The question now is at which biaxial strain in the (11-20) plane the in-plane stress of MoSiGe (P3_212) reaches -3.340 GPa, to within 0.700 GPa. I answer it with r2SCAN calculations in VASP. My calculations are limited to the following settings: -1.5, -0.75, +0.75 and +1.5 %.

At +1.5 % I obtain 6.404 GPa. The current result is too high. I use the fact that more stretching needs more tensile stress, so -0.75 % is the natural next step. It gives -3.610 GPa. That is within the tolerance, so I stop here.